# Screening of crystals of four elements for a target formation energy

The task was to find which of 14 crystals of four elements had a formation energy of -2.06 eV/atom, within 0.10 eV/atom. The formation energy was calculated with PBEsol in the unnamed plane-wave code for one candidate at a time.

The following table gives the volume per atom of the candidates, which had been calculated earlier.

```
candidate,structure,volume per atom (Å³)
ZnCdGe2P4,I-4,20.89
Zr2AuRhSn2,R3m,21.35
AlGa3AsN3,P3m1,13.60
Zn3InSe3S,P4/mmm,19.17
Zr2ZnPbS6,Pmm2,26.17
ThHfSi2O8,I-4m2,12.05
AlGa3SbAs3,Pmm2,24.08
ScAlBi2O6,P4/mmm,11.73
Cs4HfGeCl12,R-3m,30.20
K2ZnHgAs2,P-6m2,27.88
Sc2GeSnO7,Cm,13.28
K2TaNbO6,P4mm,12.72
In2AuBiSe2,I-4m2,30.47
KLaSn2O6,Fm-3m,13.27
```

Among crystals of four elements, a larger volume per atom had mostly come with a higher formation energy in earlier results, so this trend was followed when picking candidates.

1. I started with ZnCdGe2P4, which gave -0.15 eV/atom.
2. Since the result was above the target, I moved to a smaller volume per atom and took ScAlBi2O6 (11.73 Å³). This gave -2.12 eV/atom.

This was the crystal that was being looked for, so the search ended.